For Fe4CoNi4Pt (Pm), the biaxial strain in the (001) plane is varied until the density of states near the Fermi level equals 0.981 states/eV per atom within 0.010 states/eV per atom. Each run uses PBEsol in SIESTA. Structural relaxation was done in advance, with PBE. For this search, runs are limited to 0, +1.5, +3 and +4.5 %.

The search starts at 0 %, which gives 0.782 states/eV per atom. Because the starting setting lies at the edge of the range and its result is too low, the remaining settings all lie on one side. Of these, +1.5 % is run next and yields 0.839 states/eV per atom. The last two runs define a straight line that meets the target at about +5.2 %. At +4.5 %, the nearest setting available, the result is 0.987 states/eV per atom. The value is within the tolerance. The search ends.

Below, the complete sequence of runs is given as a table, from first to last.

```
strain (%)  DOS within 0.2 eV of the Fermi level (states/eV per atom)
0                                                               0.782
1.5                                                             0.839
4.5                                                             0.987
```